Which of 10 crystals of space group F-43m has a density of 3.04 g/cm³, within 0.30 g/cm³? Candidates are calculated one after another with PBE in VASP. The candidates are listed with their known mean atomic mass.

```
candidate  mean atomic mass (u)
WCl5                       60.2
BeCd3S4                    59.3
TiPbO4                     53.2
Al2Au                      83.6
HfH5                       30.6
Hf5C3                     116.1
Ta5Cu                     161.4
CaCu4Bi                    83.9
AlO4                       18.2
IrReS4                     84.4
```

The choice is guided by a trend seen in earlier results for crystals of space group F-43m: the mean atomic mass and the density mostly rise together.

A density of 7.68 g/cm³ is obtained for TiPbO4, the first candidate.

This is too high, so a crystal with a lower mean atomic mass is taken next: AlO4, with 18.2 u. It gives 3.23 g/cm³.

The search among the crystals ends here, since this one fulfils the condition.